We look for the pressure that gives BN (P6_3/mmc) a band gap of 4.85 eV, within 0.02 eV. Each run is a G0W0@PBE calculation in VASP. The structures used here come from an earlier relaxation with r2SCAN+rVV10, which is another method. Pick the setting from this list: 0, 1.5, 3 and 4.5 GPa. Other values cannot be run.

We start at 0 GPa. The result is 5.09 eV. The result of the first run, at an end setting, is too high. This leaves settings on one side only. So 1.5 GPa is the next choice. It gives 4.85 eV. With 4.85 eV at 1.5 GPa, the target is met. In total we made two runs.